**Setting the volume per atom of SiSnC3 (R3m) by varying the pressure**

We search for the pressure at which the volume per atom of SiSnC3 (R3m) equals 11.54 Å³ within 0.03 Å³, using MACE-MPA-0 in MACE. Runs can only be done at 0, 4, 8 and 12 GPa. Nothing in between is available.

A first run at 0 GPa gives a value of 11.81 Å³.

The value so far is too high. Since pressure lowers the volume per atom, the next run moves to 8 GPa, which gives 11.33 Å³.

A straight line through the two latest runs crosses the target at about 4.5 GPa. The run at 4 GPa, nearest to this, gives 11.55 Å³.

The target of 11.54 Å³ is met within the tolerance, and the search finishes after three runs.